Searching crystals that contain lead for a given minimum direct gap

Let's find a crystal among 14 crystals that contain lead whose minimum direct gap is 0.629 eV, within 0.070 eV. We run FLEUR with LDA on one candidate at a time. The crystal structures were relaxed beforehand with PBEsol, and these calculations start from those structures.

The table below gives the mean atomic mass of each candidate, which we know in advance.

| candidate | structure | mean atomic mass (u) |
|---|---|---|
| LaNbPb2O6 | Fm-3m | 74 |
| Zn4PbSe5 | R3m | 86 |
| SnPbO3 | P4mm | 75 |
| MgPb2TeSe2 | P-3m1 | 121 |
| CdPbS2 | P-4m2 | 96 |
| SiGeSnPbO8 | P2 | 46 |
| Y2ZrPbO6 | R32 | 57 |
| PbSe | rock salt | 143 |
| Si2PbC3 | P3m1 | 50 |
| Pb3TeSe2 | Immm | 151 |
| PbS | rock salt | 120 |
| PbTe | rock salt | 167 |
| Pb3SeS2 | P-3m1 | 127 |
| Pb4Te3Se | P4/mmm | 161 |

To choose the next candidate, we lean on earlier results for crystals that contain lead, which show that those with a higher mean atomic mass mostly have a smaller minimum direct gap. We begin with SnPbO3. The calculation gives 2.071 eV. The result exceeds the target, so a higher mean atomic mass is needed. PbTe has 167 u and gives 0.618 eV. This result is close enough to 0.629 eV, which makes it the crystal we were after.